Matching a prescribed extinction coefficient at 193 nm within a set of crystals that contain magnesium

To find which of 14 crystals that contain magnesium reaches an extinction coefficient at 193 nm of 1.02 within 0.07, the candidates are calculated one by one with HSE06 in VASP 6.6.1.

Earlier calculations give the band gap of each candidate, as listed below.

```
candidate       structure  band gap (eV)
MgSe          zinc blende           3.61
MgAs4              P2_1/c           0.70
MgSe            rock salt           2.66
Mg3BeGe4P8             C2           1.84
Mg4GaInAg2S8         Amm2           3.10
Mg5HgSe2S4           P3m1           2.24
MgCuAgSiSe4           I-4           1.88
MgAs2P2            P2_1/c           0.79
Mg4SeO3             Pm-3m           4.67
Mg3ZnSe2S2           Cmm2           3.45
MgSiP2              I-42d           2.00
Mg3ZnSe2S2             Pm           3.35
MgGeP2              I-42d           2.13
MgAs3P                 Pc           0.73
```

The choice of the next candidate draws on earlier results for crystals that contain magnesium: there, a larger band gap mostly accompanies a lower extinction coefficient at 193 nm. The first candidate is MgAs3P, with an extinction coefficient at 193 nm of 2.68. With the value too high, Mg4GaInAg2S8 follows, having a larger band gap of 3.10 eV. It gives 0.98. With this result inside the tolerance, the search among crystals ends after two runs.